Which biaxial strain in the (001) plane gives Ti5SiN8 (F-43m) the wanted strain normal to the plane

This search finds the biaxial strain in the (001) plane that gives Ti5SiN8 (F-43m) a strain normal to the plane of 0.934 %, within 0.200 %. Each run is a PBE calculation in VASP 6.6.1. Calculations are available only at -2, -1, +1 and +2 %.

At +2 %, the first run yields -1.864 %. The value so far is too low. Since a crystal that is stretched in a plane usually gets thinner across it, the next run uses +1 %, which gives -0.929 %. By a linear estimate the target lies at about -1.0 %. The run at -1 %, the nearest setting, gives 0.912 %. That result meets the target of 0.934 % within the tolerance. The search stops after three runs.

All runs described above are listed below in the order they were made.

\begin{tabular}{lr}
\hline
strain (\%) & normal strain (\%) \\
\hline
2 & -1.864 \\
1 & -0.929 \\
-1 & 0.912 \\
\hline
\end{tabular}